Using rSCAN in GPAW, I look for the strain along [001] under uniaxial stress at which the minimum direct gap of Si7Ge (Pm) equals 0.65 eV, within 0.02 eV. The crystal structures come from an earlier relaxation with r2SCAN. Keep in mind that the calculations cover just -2.4, -1.2, 0, +1.2 and +2.4 %. Values in between were not computed.

I begin with 0 %, which yields 0.59 eV.

Since the result is too low and one run shows no direction, I add a run at +2.4 %. It gives 0.68 eV.

By a straight line through the two most recent points, the target lies at about +1.6 %. At +1.2 %, the closest setting I can use, I get 0.64 eV.

This is within the tolerance of the target, so I stop here after three runs.

For reference, I collect every run from the steps above in the following table, in the order in which they were made.

| strain (%) | minimum direct gap (eV) |
|---|---|
| 0 | 0.59 |
| 2.4 | 0.68 |
| 1.2 | 0.64 |